Among 16 crystals that contain aluminium, we search for one with an effective hole mass of 0.51 mₑ within 0.06 mₑ, calculating each candidate separately with rSCAN in GPAW. Structural relaxation was not part of these runs: it had been done before with PBEsol. The band gap of each candidate is known from earlier calculations and is listed in the table below.

```
candidate          band gap (eV)
AlGa2AsP2 (P3m1)             1.8
YAlN2 (P3m1)                 2.3
Al2O3 (R-3c)                 7.0
AlGa2Sb2P (I-4m2)            0.8
AlBSbAs (R3m)                0.9
ScAlGa2N4 (P-42m)            3.1
AlIn2N3 (P3m1)               0.7
Al2GaInN4 (P-42m)            2.4
GaAlN2 (C2)                  2.7
Al8AsP7 (Cm)                 0.8
Al3GaInBP6 (Cm)              0.7
AlGa2BN4 (P-42m)             3.5
Al2GaP2N (I-4m2)             0.8
InAlN2 (R3m)                 1.2
Al2GaAsP2 (I-4m2)            1.8
Al2AsP (P3m1)                1.6
```

For crystals that contain aluminium, a larger band gap mostly goes with a larger effective hole mass, as earlier results show. We use this to choose. For InAlN2, the first candidate, the result is 0.42 mₑ. To bring the value up, the next candidate has a larger band gap: Al2AsP (1.6 eV). It returns 0.38 mₑ. For Al2AsP, the outcome runs against the tendency, so band gap does not account for everything. The search goes on. As the value falls short of the target, the next candidate should have a larger band gap. This is AlGa2AsP2, at 1.8 eV, which gives 0.26 mₑ. The value for AlGa2AsP2 went the wrong way, which shows that band gap alone does not decide the outcome. We go on. To bring the value up, the next candidate has a larger band gap: Al2GaInN4 (2.4 eV). It returns 0.53 mₑ. Since this crystal meets the target, the search is complete after four runs.